Adjusting the biaxial strain in the (11-20) plane to set the Fermi velocity of TiVC2 (R-3m)

Using SIESTA 5.4.2 with vdW-DF, we search for the biaxial strain in the (11-20) plane at which the Fermi velocity of TiVC2 (R-3m) comes to 4.131 ×10⁵ m/s within 0.020 ×10⁵ m/s. The structures used here come from a prior relaxation with r2SCAN. Runs can be carried out at -2, -1, 0, +1 and +2 % but not in between or beyond these settings.

A first calculation at 0 % yields 4.018 ×10⁵ m/s. This is too low, and a single run does not show which way to go, so a second run follows at -1 %. It gives 4.076 ×10⁵ m/s. A linear estimate from the last two results puts the target near -1.9 %. We therefore run at -2 %, the closest available setting, and obtain 4.125 ×10⁵ m/s. This is close enough to the target of 4.131 ×10⁵ m/s, within the tolerance, and the search ends after three runs.